We want the band gap of GaInS2 (P-6m2) to equal 0.96 eV, within 0.04 eV. The setting we vary is the biaxial strain in the (0001) plane. Each run is an r2SCAN+rVV10 calculation in VASP. Keep in mind that only a few settings are available. They are 0, +1.5, +3 and +4.5 %.

At 0 %, the first calculation yields 1.53 eV. The first run sat at one end of the range of settings, and its result came out too high. That leaves settings on one side only. The next run, at +1.5 %, gives 1.24 eV. A linear estimate from the last two runs points to about +2.9 %. We cannot use that exact value. The closest setting is +3 %, and it gives 0.96 eV. The result is close enough to the target of 0.96 eV. We can stop the search now.